The task here is to pick out, from 10 crystals of space group P-43m that contain tellurium, one with a lattice parameter a of 5.9919 Å to within 0.0800 Å. The lattice parameter a is calculated one crystal after another, using SevenNet-0+D3(BJ) in SevenNet. Known mean atomic mass for all candidates:

| candidate | mean atomic mass (u) |
|---|---|
| SrLi3ScTe4 | 73.76 |
| SrLi3InTe4 | 81.52 |
| ZnBe3Te4 | 75.35 |
| RbK3Na4Te4 | 67.09 |
| SrLi3GaTe4 | 76.51 |
| Zn3BeTe4 | 89.44 |
| Hg4Te3Se | 158.02 |
| Rb3KNa4Te4 | 74.82 |
| SrLi3AlTe4 | 71.76 |
| VCu3Te4 | 94.00 |

The choice leans on earlier results for crystals of space group P-43m that contain tellurium, where a higher mean atomic mass has mostly meant a smaller lattice parameter a.

1. Candidate 1 is SrLi3AlTe4, with a lattice parameter a of 6.4826 Å.
2. That's too high, so next is a crystal with a higher mean atomic mass: Zn3BeTe4, at 89.44 u. It gives 5.9629 Å.

So Zn3BeTe4 it is, with 5.9629 Å, close enough to 5.9919 Å. That took two runs.